Here the task is to find which share of Br replaced by I gives Ca4SiBr4 (P-43m) a volume per atom of 35.16 Å³, within 0.30 Å³, and LDA calculations in GPAW 26.7.0 do the work. We're limited here, because the only settings available for a run are 0, 25, 50, 75 and 100 %.

We start at 75 %, which gives 37.75 Å³.

That's above the target. Since one run can't tell us the direction, we add a run at 25 %, which gives 35.09 Å³.

That result is within the tolerance, and the search ends.

For exactly 35.16 Å³, interpolation between the runs gives about 26.3 %.